Calculations with r2SCAN+SOC in the unnamed plane-wave code are used to find at which biaxial strain in the (001) plane the volume per atom of Ga2SbAs (P-4m2) comes to 25.67 Å³, within 0.03 Å³. Runs could be performed at -0.5, 0, +0.5 and +1 % and at no other settings.

To begin with, a run at 0 % gives 25.72 Å³. Here the value was too high, and stretching a crystal usually gives it more volume. The next setting chosen on that basis was −0.5 %, giving 25.58 Å³. Although the results for −0.5 % and 0 % enclose the target of 25.67 Å³, neither lies within the tolerance, and no setting between them is available. The nearer one, 0 %, gives 25.72 Å³. Interpolating linearly suggests a setting of about −0.18 %.